For Ti2SiGe (Pmmm), the question is what biaxial strain in the (100) plane gives a strain normal to the plane of -1.0 %, within 0.2 %. Runs at different settings were calculated in the unnamed plane-wave code with PBE. Calculations can only be carried out at the following settings: -2.4, -1.2, +1.2 and +2.4 %.

Starting at +2.4 %, the calculated value is -2.1 %.

The current result is too low. From physics it is known that a crystal that is stretched in a plane usually gets thinner across it. Following this, the next run used +1.2 % and gave -1.0 %.

This result is close enough to the target of -1.0 %, and the search stops after two runs.